The search covers 10 crystals that contain gold, with a target phonon-limited hole mobility at 300 K of 79.6 cm²/(V s) and a tolerance of 10.0 cm²/(V s). The phonon-limited hole mobility at 300 K of one candidate at a time is calculated with r2SCAN in VASP. Mobilities combine HSE06 bands (VASP) with GGA electron–phonon couplings (Quantum ESPRESSO). The table lists the effective hole mass of the candidates, as obtained in earlier calculations.

| candidate | hole mass (mₑ) |
|---|---|
| HfAlAu (half-Heusler) | 0.94 |
| GaAuS2 (R-3m) | 0.55 |
| Ba2AuN (R3m) | 1.20 |
| AlAuS2 (R-3m) | 0.62 |
| Ca2AuP (Heusler) | 0.11 |
| HfGaAu (half-Heusler) | 0.68 |
| Sr2AuP (Heusler) | 0.19 |
| ScAuO2 (R-3m) | 0.41 |
| ScAuS2 (R-3m) | 0.42 |
| Ba2AuP (Heusler) | 0.27 |

Among crystals that contain gold, those with a larger effective hole mass have mostly had a lower phonon-limited hole mobility at 300 K in earlier results, and the search uses this as a guide. The calculation for Ca2AuP, chosen first, gives a phonon-limited hole mobility at 300 K of 1098.8 cm²/(V s). Since the value exceeds the target, a crystal with a larger effective hole mass is chosen next. This is Ba2AuN, at 1.20 mₑ, which gives 12.0 cm²/(V s). Since the value falls short of the target, a crystal with a smaller effective hole mass is chosen next. This is HfAlAu, at 0.94 mₑ, which gives 40.4 cm²/(V s). Drawing a straight line through the two latest results gives an effective hole mass of roughly 0.58 mₑ. Among the candidates left, GaAuS2 (0.55 mₑ) is closest and gives 50.7 cm²/(V s). With the result too low, the search turns to a smaller effective hole mass. ScAuO2, with 0.41 mₑ, gives 87.4 cm²/(V s). The result agrees with the target of 79.6 cm²/(V s) within the tolerance. The search ends with this crystal.